The aim is to find the pressure at which ZnGa2Ni (P-3m1) has a minimum optical phonon frequency of 133.69 cm⁻¹ within 2.00 cm⁻¹, using PET-MAD-S 1.6 calculations in UPET 0.3.1. Runs are available only at 0, 2, 4 and 6 GPa.

A first calculation at 0 GPa yields 90.76 cm⁻¹. With the first run at an end of the range and its result too low, the remaining candidates lie on one side. 2 GPa is run next and gives 109.90 cm⁻¹. A linear estimate from the last two runs puts the target near 4.5 GPa. The closest setting available is 4 GPa, and it yields 123.77 cm⁻¹. From the last two runs, a straight line places the target at roughly 5.4 GPa, so the nearest available setting, 6 GPa, is run next and gives 132.40 cm⁻¹. The search is complete after four runs, since this value is within the tolerance.